## Which biaxial strain in the (0001) plane brings AlGaSbAs (R3m) to the desired density

Using PBE in VASP, I searched for the biaxial strain in the (0001) plane at which the density of AlGaSbAs (R3m) equals 4.45 g/cm³, within a tolerance of 0.01 g/cm³. Only the settings -0.8, 0, +0.8 and +1.6 % can be run, and no values in between.

At +1.6 %, the first calculation gave 4.40 g/cm³. It is known that stretching a crystal usually lowers its density. As the value was too low, the next run used 0 %, and the result was 4.51 g/cm³. Drawing a straight line through the last two results, one arrives at about +0.87 %. The closest setting available is +0.8 %, and it gave 4.45 g/cm³. With this result the target is met within the tolerance, after three runs.

The following table summarises each run in turn, from first to last.

```
strain (%)  density (g/cm³)
1.6                    4.40
0                      4.51
0.8                    4.45
```